Using rSCAN in GPAW, we calculate the Fermi velocity of 12 crystals of two elements one by one until a value of 4.738 ×10⁵ m/s, within 0.200 ×10⁵ m/s, is found. The crystal structures had been relaxed with PBE+D3(BJ) before these calculations.

The candidates and their known mean atomic mass are as follows.

| candidate | structure | mean atomic mass (u) |
|---|---|---|
| TiSe2 | CdI2 type | 69 |
| NbS2 | R3m | 52 |
| VS2 | CdI2 type | 38 |
| PtSn2 | I4/mmm | 144 |
| PtPb2 | I4/mmm | 203 |
| PtTe2 | CdI2 type | 150 |
| PtSe2 | CdI2 type | 118 |
| PtBi2 | I4/mmm | 204 |
| HfTe2 | CdI2 type | 145 |
| PtAs2 | I4/mmm | 115 |
| ZrTe2 | CdI2 type | 115 |
| TaS2 | R3m | 82 |

Earlier results for crystals of two elements show that those with a higher mean atomic mass mostly have a higher Fermi velocity. This guides the choice of candidates.

PtTe2 is calculated first and gives a Fermi velocity of 5.945 ×10⁵ m/s.

To lower the result, we select PtSe2, with a lower mean atomic mass of 118 u. Its value is 4.547 ×10⁵ m/s.

With a result matching 4.738 ×10⁵ m/s, this crystal is the one sought, identified after two runs.